### Screening crystals of four elements by density

Out of 9 crystals of four elements, we want one whose density comes to 4.4 g/cm³, with a tolerance of 0.2 g/cm³. The density is computed with rVV10 in the unnamed plane-wave code, one candidate after another. The table below lists the mean atomic mass of each candidate, which is already known.

| candidate | structure | mean atomic mass (u) |
|---|---|---|
| Ga3GeBiTe7 | P3m1 | 115.3 |
| ReMoTe3S | P3m1 | 116.2 |
| TaSnPbC | R3m | 129.7 |
| SnPbTeC | R3m | 116.4 |
| Bi3SbTe5Se | Cm | 146.6 |
| NiIClO8 | R3 | 31.7 |
| PbH9C3I | P2_1/m | 27.1 |
| MgZn2Hg3O6 | P3m1 | 71.1 |
| TaCrTe2Se2 | P-6m2 | 107.7 |

The choice is guided by what earlier results show for crystals of four elements: where the mean atomic mass is higher, the density is mostly higher as well.

We start with PbH9C3I, which gives 3.5 g/cm³. Too low. We pick NiIClO8, whose mean atomic mass is higher at 31.7 u, and obtain 3.7 g/cm³. Since the result is too low, the next candidate should have a higher mean atomic mass. We take MgZn2Hg3O6 (71.1 u) and get 7.9 g/cm³. The search stops here with no hit. Judging from the results and the selection rule, the mean atomic mass of the wanted crystal should lie between 31.7 u and 71.1 u, and no candidate left on the list has a mean atomic mass in that window. For reference, the nearest value came from NiIClO8: 3.7 g/cm³.